Using rev-vdW-DF2 in CP2K, we calculate the elastic constant C11 of 11 crystals that contain selenium one by one until one reaches 220 GPa within 5 GPa.

Previous calculations supply the mean nearest-neighbour distance for each candidate, listed here.

| candidate | structure | mean nearest-neighbour distance (Å) |
|---|---|---|
| K3BaSe2Cl | P4/mmm | 3.219 |
| Cd5Te4Se | I4/mmm | 2.955 |
| Ti2Se3S | P3m1 | 2.534 |
| GeSe | R3m | 2.692 |
| WSeS | P-3m1 | 2.466 |
| Ge2TeSe | P4/mmm | 2.940 |
| PtSe2 | CdI2 type | 2.545 |
| K3BaSe2Br | P4/mmm | 3.278 |
| NbMoSe3S | P3m1 | 2.537 |
| HfSeS | R3m | 2.583 |
| InSe | P6_3/mmc | 2.688 |

Earlier results for crystals that contain selenium show that those with a larger mean nearest-neighbour distance mostly have a lower elastic constant C11. This guides the choice of candidates. For K3BaSe2Br, the first candidate, we obtain an elastic constant C11 of 48 GPa. Too low. The next candidate, WSeS, has a smaller mean nearest-neighbour distance (2.466 Å) and yields 217 GPa. It is the crystal the search is after, so no further candidate is checked.